# Selection of a crystal by elastic constant C12 from crystals that contain carbon

Among 10 crystals that contain carbon, one with an elastic constant C12 of 82 GPa, within 5 GPa, was sought. Candidates were calculated one after another with PET-OMat-S in UPET 0.3.1. The table below records the formation energy of each candidate, taken from earlier calculations.

```
candidate  structure  formation energy (eV/atom)
Zr3SiC4       P6_3mc                     −0.3155
GeSn3C2        I-4m2                      0.6891
V4MoAs4C        P3m1                     −0.3028
TiCrCN           R3m                     −0.7471
Zr4As4C       I4/mmm                     −0.4406
TiTaNbC3        I4mm                     −0.7196
HfTaC2         P-4m2                     −0.2734
Ta3MoC4        Pm-3m                     −0.4414
ZrTiCrC        P-6m2                     −0.1692
TaW2MoCN3       P3m1                     −0.4750
```

The search drew on earlier results for crystals that contain carbon, in which a higher formation energy mostly coincided with a lower elastic constant C12. The search began with TiCrCN, which gave 146 GPa. The result lay above the target. The next candidate, V4MoAs4C, had a higher formation energy (−0.3028 eV/atom) and gave 84 GPa. The match was found here, after two runs.